Task: find the strain along [001] under uniaxial stress at which the mean nearest-neighbour distance of SrTi2PbO6 (P4/mmm) reaches 2.126 Å, within 0.001 Å. We answer this with PBE calculations in VASP 6.6.1. Pick the setting from this list: -3, -2, -1 and 0 %. Other values cannot be run.

We start at 0 %. The result is 2.136 Å. With -1 % we get 2.130 Å. We chose this setting because the last value was too high and stretching a crystal usually moves its atoms apart. We draw a straight line through the last two results. It meets the target at about -1.7 %. We run at -2 %, the closest setting we have, and get 2.124 Å. The closest result is 2.124 Å, from -2 %. It is still outside the tolerance. The target 2.126 Å lies between the results for the neighbours -2 % and -1 %. A straight line between these results crosses the target at about -1.7 %.